Of 11 crystals that contain nickel, the aim was to identify one with a mean nearest-neighbour distance of 2.48 Å, to within 0.01 Å. The mean nearest-neighbour distance was obtained with PET-OMat-S in UPET, candidate by candidate.

The search made use of the mean atomic mass, known for every candidate, as listed in the following table.

| candidate | structure | mean atomic mass (u) |
|---|---|---|
| CoNiMo6 | Pm-3 | 86.67 |
| FeNiAu2 | P4/mmm | 127.12 |
| NiPd | P4/nmm | 82.56 |
| MnFeNi2 | Pmmm | 57.04 |
| Ti3NiSi4 | Pm | 39.33 |
| Mg2CoNi4RhC2 | I4/mmm | 46.92 |
| CoNi2Pt3 | P2/m | 126.93 |
| Fe3Ni4Hg | Pmmm | 75.36 |
| In2Ni6CuAu3 | Pmm2 | 103.02 |
| Zn2Al3Ni5 | P4/mmm | 50.52 |
| Ta3NiSi4 | Pm | 89.24 |

Among crystals that contain nickel, earlier results had shown that a higher mean atomic mass was mostly accompanied by a larger mean nearest-neighbour distance. I used this to choose the next candidate. The search began with CoNiMo6, which gave 2.50 Å. The value exceeded the target, and NiPd, whose mean atomic mass of 82.56 u was lower, was calculated next. It gave 2.53 Å. Contrary to the rule of thumb, NiPd moved the result away from the target. The mean atomic mass evidently did not decide the outcome on its own, and the search went on. Since the result was too high, the next candidate was chosen with a lower mean atomic mass. This was Fe3Ni4Hg (75.36 u), which gave 2.50 Å. The result was too high. A candidate with a lower mean atomic mass was therefore chosen, MnFeNi2 at 57.04 u, and it gave 2.51 Å. With MnFeNi2, the value moved further from the target, against expectation. This indicated that other factors besides the mean atomic mass played a part, and the search continued. As the result lay above the target, Zn2Al3Ni5 was taken next for its lower mean atomic mass of 50.52 u, and it gave 2.49 Å. The search therefore ended with this crystal, which came within the tolerance of the target.